## Searching among sheets that contain sulfur for a chosen minimum direct gap

We want to find, among 12 sheets that contain sulfur, one whose minimum direct gap is 1.19 eV to within 0.08 eV. Each candidate is calculated in turn with r2SCAN+rVV10 in the unnamed plane-wave code. The table below lists the mean nearest-neighbour distance of each candidate, taken from earlier calculations.

| candidate | form | mean nearest-neighbour distance (Å) |
|---|---|---|
| Ga2Bi2Te2SeS3 | single layer | 2.61 |
| Bi4Sb2Te8S | 2 layers | 3.02 |
| ZrSnS4 | 2 layers | 2.56 |
| Zr3SnS8 | 3 layers | 2.57 |
| Hf3SnSe2S6 | single layer | 2.57 |
| Bi2As2Te2SeS3 | single layer | 2.63 |
| SnSeS | 3 layers | 2.63 |
| Li3AlGa2S6 | single layer | 2.32 |
| SnS | 3 layers | 2.61 |
| W4S3O5 | single layer | 2.11 |
| In2SeS | single layer | 2.55 |
| AgBP2S6 | 3 layers | 2.04 |

For sheets that contain sulfur, a larger mean nearest-neighbour distance mostly goes with a smaller minimum direct gap, as earlier results show. We use this to choose among the candidates. For Bi2As2Te2SeS3, the first candidate, the result is 1.04 eV. This is too low, so we turn to a crystal with a smaller mean nearest-neighbour distance: Zr3SnS8, with 2.57 Å. It gives 0.32 eV. Against expectation, Zr3SnS8 moved away from the target, a reminder that the mean nearest-neighbour distance is only a rough guide. Since the result is too low, we move to Li3AlGa2S6, whose mean nearest-neighbour distance of 2.32 Å is smaller. Its result is 3.24 eV. Joining the two most recent results by a straight line, the target should lie at a mean nearest-neighbour distance of roughly 2.50 Å. We therefore try In2SeS (2.55 Å) and obtain 2.26 eV. The result is too high. Following the rule of thumb, we pick ZrSnS4, which has a larger mean nearest-neighbour distance of 2.56 Å, and obtain 1.23 eV. The result agrees with 1.19 eV within the tolerance, so this is the crystal that was sought.